At which strain along [1-100] under uniaxial stress does the volume per atom of NbWTe4 (P-6m2) equal 26.47 Å³, within 0.02 Å³? rev-vdW-DF2 calculations in VASP are used to answer this. Runs are available at 0, +1.2, +2.4 and +3.6 % and at no intermediate or further settings.

A first run at 0 % results in 26.00 Å³. The result so far is too low. Since stretching a crystal usually gives it more volume, the next run used +2.4 %, which gave 26.30 Å³. A linear estimate from the last two results gives about +3.8 %. The closest setting that can be used is +3.6 %, and it gives 26.47 Å³. This meets the target within the tolerance. The search stops here, with three runs made in total.

The table below records each of the runs described above in the sequence in which they were carried out.

| strain (%) | volume per atom (Å³) |
|---|---|
| 0 | 26.00 |
| 2.4 | 26.30 |
| 3.6 | 26.47 |